### Adjusting biaxial strain in the (100) plane to reach a chosen volume per atom for CoNi4Si10 (Immm)

We want the biaxial strain in the (100) plane that brings the volume per atom of CoNi4Si10 (Immm) to 12.71 Å³, give or take 0.02 Å³. Calculations with PBEsol, run in VASP, are used to find it. The set-up allows -3, -2, -1 and 0 % only, so any answer has to come from one of these.

A first calculation at 0 % comes out at 12.85 Å³. −2 % was chosen next because stretching a crystal usually gives it more volume and the last value was too high. It comes out at 12.56 Å³. The last two runs, joined by a straight line, point to roughly −1.0 %. Running at −1 %, the nearest available, gives 12.70 Å³. That is within the tolerance of the target, so the search stops here after three runs.